# Searching crystals that contain oxygen for a target mean nearest-neighbour distance

Which of 15 crystals that contain oxygen has a mean nearest-neighbour distance of 2.2358 Å, within 0.0300 Å? We calculate mean nearest-neighbour distance for one candidate at a time, at the PBE+D3(BJ) level with SIESTA. Below, the candidates are listed with their known mean atomic mass.

| candidate | mean atomic mass (u) |
|---|---|
| NaAgO (I4/mmm) | 49.0 |
| MgZn2SnO4 (C2/m) | 42.2 |
| NaSr2ClO6 (Fm-3m) | 33.0 |
| Na2BeSiO4 (Pc) | 18.4 |
| ZnCdO2 (Pmc2_1) | 52.4 |
| MgZnO2 (R3m) | 30.4 |
| MgH2O2 (P-3m1) | 11.7 |
| InAgO2 (R-3m) | 63.7 |
| Li4SO (P4/mmm) | 12.6 |
| ZnSn3O4 (Pmm2) | 60.7 |
| CdSnO2 (P4mm) | 65.8 |
| MgSnO3 (R32) | 38.2 |
| Cs3RbAs4O8 (Pm) | 57.0 |
| Ga3InO6 (Cm) | 42.0 |
| Mg2SiH2O5 (Imm2) | 15.9 |

Guided by earlier results for crystals that contain oxygen, in which a higher mean atomic mass mostly accompanies a larger mean nearest-neighbour distance, the search picks candidates accordingly.

We begin with MgSnO3, obtaining 2.0638 Å. Since the value is too low, NaAgO is tried next, having a higher mean atomic mass of 49.0 u. It yields 2.1605 Å. Following a straight line through the last two results points to a mean atomic mass of roughly 57.4 u. The nearest candidate, Cs3RbAs4O8 with 57.0 u, gives 2.0949 Å. Against expectation, Cs3RbAs4O8 moves the result away from the target, so more than mean atomic mass is at work. The search proceeds. Next is CdSnO2, whose mean atomic mass of 65.8 u is higher. Its result is 2.2410 Å. This identifies the crystal sought, which concludes the search.